Of 12 silver-doped crystals, the aim was to identify one with a change in volume per atom of 1.607 %, to within 0.090 %. The change in volume per atom was obtained with MACE-MPA-0 in MACE, candidate by candidate.

Earlier calculations had provided the distance to the site's neighbours for every candidate. These values are given in the following table.

| candidate | crystal structure | defect | mean distance to neighbours (Å) |
|---|---|---|---|
| HfAl2CdO6 | P-3m1 | Ag-doped, cell of 40 atoms | 2.3121 |
| Zr2Pt2SiGe | R3m | Ag-doped, cell of 24 atoms | 2.6882 |
| SiO2 | P4_2/mnm | Ag-doped, cell of 24 atoms | 2.0062 |
| BiFeO3 | R3c | Ag-doped, cell of 40 atoms | 2.2787 |
| HfPdSi | Pnma | Ag-doped, cell of 24 atoms | 2.8629 |
| ZnSnO3 | R3c | Ag-doped, cell of 40 atoms | 2.2164 |
| MgZn3Cd2O6 | P3m1 | Ag-doped, cell of 36 atoms | 2.2823 |
| In2Au | antifluorite | Ag-doped, cell of 24 atoms | 2.8992 |
| AlCuSiSe4 | Ama2 | Ag-doped, cell of 42 atoms | 2.5969 |
| Fe3Ni | Fm-3m | Ag-doped, cell of 32 atoms | 2.5779 |
| YPtBi | half-Heusler | Ag-doped, cell of 24 atoms | 2.9188 |
| TaWMo2 | Heusler | Ag-doped, cell of 32 atoms | 2.8157 |

For silver-doped crystals, a larger distance to the site's neighbours had mostly coincided with a smaller change in volume per atom in earlier results, so candidates were selected with this in mind.

The calculation for Ag-doped SiO2, the first candidate, gave 5.132 %.

The result was too high. A candidate with a larger distance to the site's neighbours was therefore chosen, Ag-doped Zr2Pt2SiGe at 2.6882 Å, and it gave 0.335 %.

From the last two results, a straight line suggested a distance to the site's neighbours of about 2.5074 Å. Among those left, Ag-doped Fe3Ni was nearest at 2.5779 Å, and its result was 1.851 %.

The last two results, joined by a straight line, pointed to a distance to the site's neighbours of about 2.5957 Å. The nearest remaining candidate, Ag-doped AlCuSiSe4 with 2.5969 Å, gave 1.608 %.

It was thus the crystal the search had aimed at, and no further candidates were examined.